# Search among crystals that contain lead for a target maximum zone-centre phonon frequency without LO shift

Among 9 crystals that contain lead, a crystal with a maximum zone-centre phonon frequency without LO shift of 202.04 cm⁻¹, within 20.00 cm⁻¹, is sought. Each maximum zone-centre phonon frequency without LO shift comes from a MACE-MPA-0 calculation in MACE 0.3.16, done one candidate after another. Values of the bulk modulus from earlier calculations are collected below for all candidates.

```json
[
  {"candidate": "Y2InPb5 (I4/mmm)", "bulk modulus (GPa)": 48.70},
  {"candidate": "Rh3Pb2Te2 (R-3m)", "bulk modulus (GPa)": 63.79},
  {"candidate": "Sn4PbSe5 (I4/mmm)", "bulk modulus (GPa)": 46.53},
  {"candidate": "Ge2SnPb (P-4m2)", "bulk modulus (GPa)": 36.43},
  {"candidate": "Li2Mg2Pb2O5 (P-3m1)", "bulk modulus (GPa)": 101.05},
  {"candidate": "LiPb2BiO6 (R3)", "bulk modulus (GPa)": 74.99},
  {"candidate": "GePb2C (P-4m2)", "bulk modulus (GPa)": 54.54},
  {"candidate": "ZnSnPb2Te4 (P2/m)", "bulk modulus (GPa)": 39.96},
  {"candidate": "CaZr2Pb2 (P4/nmm)", "bulk modulus (GPa)": 52.38}
]
```

The choice is guided by earlier results for crystals that contain lead: those with a higher bulk modulus mostly have a higher maximum zone-centre phonon frequency without LO shift. Y2InPb5 is the first candidate. Its maximum zone-centre phonon frequency without LO shift is 116.95 cm⁻¹. Rh3Pb2Te2 follows, as its bulk modulus of 63.79 GPa is higher and the last result was too low. The result is 201.84 cm⁻¹. Here the result falls within the tolerance, identifying this crystal as the one looked for.